Ti2AlAuO6 (Pmm2): setting the minimum direct gap by pressure

The task: find the pressure at which the minimum direct gap of Ti2AlAuO6 (Pmm2) comes to 0.99 eV, within 0.03 eV. The runs use LAK in VASP. The structures were relaxed beforehand with PBEsol, a different method. Each run must use one of the listed settings. These are 0, 5, 10 and 15 GPa.

First try: 0 GPa. This gives 1.61 eV. At the end of the range, the first run gave a value that is too high. That leaves settings on one side only. Next is 10 GPa, which gives 1.20 eV. The linear estimate from the last two runs is 15.1 GPa. Nearest to that is 15 GPa, which gives 1.00 eV. At 15 GPa, the result of 1.00 eV meets the target. In total, three runs were made.